Selecting by Young's modulus among crystals that contain carbon

My question here is which of 14 crystals that contain carbon reaches a Young's modulus of 61 GPa, with a tolerance of 10 GPa. I answered it by calculating candidates one after another with PET-OMat-S in UPET 0.3.1.

The following table summarises the formation energy of each candidate, taken from calculations carried out earlier.

```
candidate	structure	formation energy (eV/atom)
Sc6Cr2CN	Fm-3m	-0.3275
ZrHf2C2N	C2/m	-1.3194
Hf6TaC4N3	R3m	-1.2540
Nb6CN5	P2/m	-0.8682
Ta3NbC2N2	P3m1	-0.3967
Hf2Nb2CN3	Pm	-1.2935
NbCr5C6	Pmmm	0.0730
Nb4Cr2C3	P-3m1	-0.2881
Hf8C5N	C222	-0.9884
Sc2Fe17C3	R-3m	-0.0880
SiC5N8	R-3m	0.9493
GeSnPb6C4	C2	1.1715
Ta5Al2C3	R-3m	-0.5818
Ge5Sn2C	P3m1	0.4588
```

Earlier results for crystals that contain carbon show that those with a higher formation energy mostly have a lower Young's modulus. I use this to guide the choice of the next candidate.

1. For Sc2Fe17C3, the first candidate, I obtain 172 GPa.
2. This is too high, so I turned to a crystal with a higher formation energy: Ge5Sn2C, whose formation energy is 0.4588 eV/atom. It gives 66 GPa.

That matches the target of 61 GPa, and the search among the crystals is complete.